### Search over strain along [001] under uniaxial stress for the volume per atom of Zr2HfTiN4 (C2/m)

Target: a volume per atom of 11.40 Å³ for Zr2HfTiN4 (C2/m), to within 0.01 Å³. Variable: strain along [001] under uniaxial stress. Calculations: r2SCAN, VASP. Calculations are available only at -1, 0, +1 and +2 %.

The first run, at -1 %, gives 11.29 Å³. It is known that stretching a crystal usually gives it more volume. As the value so far is too low, the search continued with +1 %. The result was 11.40 Å³. The deviation from the target 11.40 Å³ is within the tolerance, so the search stops here.